Finding a target minimum direct gap among crystals that contain germanium

Sought here is a crystal among 14 crystals that contain germanium with a minimum direct gap of 0.326 eV, within 0.020 eV. Values come from PBEsol in GPAW 26.7.0, one candidate at a time. Geometries come from an earlier relaxation with rev-vdW-DF2. The table below lists the mean atomic mass of each candidate, which is already known.

| candidate | mean atomic mass (u) |
|---|---|
| MgGeSn2O4 (Cm) | 49.8 |
| GeBiSbTe4 (R3m) | 130.5 |
| GeBi3SbS7 (P3m1) | 87.1 |
| Ge2Sn2Te3Se (Pm) | 105.6 |
| GeBiSbTe4 (Cm) | 130.5 |
| Y2Ge2Te5 (P-3m1) | 106.8 |
| GeTe (Pnma) | 100.1 |
| Ge2BiSb3Te8 (Pm) | 124.3 |
| GeTe (rock salt) | 100.1 |
| ScGe2SbS5 (P3m1) | 52.5 |
| Ge4TeSe2S (Pm) | 76.0 |
| Lu2Ge2O5 (P-3m1) | 63.9 |
| ScGe2SbSe5 (P3m1) | 78.5 |
| GeBi2Sb2Te7 (P3m1) | 135.6 |

Guiding the choice is a trend from earlier results for crystals that contain germanium: those with a higher mean atomic mass mostly have a smaller minimum direct gap.

Starting with GeTe (Pnma) gives 0.398 eV.

Since the result exceeds the target, Ge2Sn2Te3Se follows, with a higher mean atomic mass of 105.6 u, and yields 0.393 eV.

Above target, so the search moves to a higher mean atomic mass: Y2Ge2Te5 at 106.8 u gives 0.883 eV.

Contrary to the rule of thumb, Y2Ge2Te5 takes the result away from the target, showing that mean atomic mass is not the whole story. Searching continues. With the value too high, GeBi2Sb2Te7 is tried next for its higher mean atomic mass of 135.6 u. Result: 0.270 eV.

With the value too low, GeBiSbTe4 (R3m) is tried next for its lower mean atomic mass of 130.5 u. Result: 0.329 eV.

This crystal is the one sought, matching 0.326 eV. The search ends after five runs.